## A target band gap among crystals that contain cadmium

This search goes through 10 crystals that contain cadmium one at a time, calculating the band gap with PBE in VASP 6.6.1, until one reaches 2.07 eV within 0.09 eV. Before the calculations, the structures were relaxed using PBEsol. Known values of the mean atomic mass for the candidates are as follows.

```
candidate    structure  mean atomic mass (u)
CdS           wurtzite                 72.23
MgCdF4          P4/mmm                 35.45
ZnCdMo2O8           P2                 41.47
HgCdTe2           P3m1                142.05
Sc2Cd3O6           R3m                 47.56
ZnCdTe2           R-3m                108.25
CdPbTeS           P3m1                119.82
Ga2Cd3O6           R3m                 52.06
Cd2HgTe2Se        P3m1                126.60
Al2CdHg3Pd2         Pm                122.62
```

For crystals that contain cadmium, earlier results show that a higher mean atomic mass mostly goes with a smaller band gap. The choice of candidate follows this.

For Al2CdHg3Pd2, the first candidate, the band gap is 0.00 eV.

The result is below the target, so we moved to Ga2Cd3O6, whose mean atomic mass is lower at 52.06 u. It gives 0.00 eV.

Too low. A lower mean atomic mass should help, so ZnCdMo2O8 (41.47 u) comes next, giving 2.28 eV.

A linear estimate from the last two points suggests a mean atomic mass near 42.45 u. The closest remaining candidate is Sc2Cd3O6, at 47.56 u, giving 1.03 eV.

The closest result was 2.28 eV, obtained for ZnCdMo2O8. That is not close enough, as the results and the guiding rule indicate a mean atomic mass between 41.47 u and 47.56 u, and no candidate left untried lies in that range. The search therefore closes without a result.